The biaxial strain in the (0001) plane needed for a given Fermi velocity of CoIr (NiAs type)

Calculations with PBE in GPAW are used to find at which biaxial strain in the (0001) plane the Fermi velocity of CoIr (NiAs type) equals 3.05 ×10⁵ m/s, within 0.01 ×10⁵ m/s. Calculations are available only at 0, +1.2, +2.4 and +3.6 %.

The search begins at 0 %, which gives 3.13 ×10⁵ m/s. The search began at the end of the range of settings, where the result came out too high. This leaves settings on one side only. With +2.4 % the calculation gives 2.97 ×10⁵ m/s. A linear estimate from the two latest runs gives about +1.2 %. Running at +1.2 %, the closest available setting, yields 3.05 ×10⁵ m/s. Since the value is now within the tolerance, no further runs are needed. The search took three runs in all.